### Adjusting strain along [111] under uniaxial stress to reach a set uniaxial stress for Zr3HfC4 (Pm-3m)

Task: find the strain along [111] under uniaxial stress at which the uniaxial stress of Zr3HfC4 (Pm-3m) reaches 8.0 GPa, within 0.8 GPa. Calculations use PBEsol in GPAW 26.7.0. No settings other than -2, -1, +1 and +2 % can be run.

Run 1 at −2 %: −7.9 GPa. Status: the value is too low. It is known that more stretching needs more tensile stress. Setting −1 % lies on the side this indicates, and its result is −3.9 GPa.

By a linear estimate the target lies at about +2.0 %. The nearest setting, +2 %, is run next and gives 7.9 GPa. This agrees with the target within tolerance, which ends the search.